**Mean nearest-neighbour distance of CoNiSi2 (P2_1) as a function of thickness of a film with (001) faces**

The aim is to find the thickness of a film with (001) faces at which the mean nearest-neighbour distance of CoNiSi2 (P2_1) equals 2.288 Å to within 0.002 Å. Calculations were performed with r2SCAN in the unnamed code. Within this data set, the setting takes the values 4.5, 8.9, 13.4 and 17.9 Å only.

A first run was made at 17.9 Å. It gives 2.298 Å. A value that is too high at the very end of the range leaves only the settings on one side to be tried, and the search accordingly moved to 8.9 Å, where the result was 2.289 Å. With this result inside the tolerance, the search is complete. It required two runs.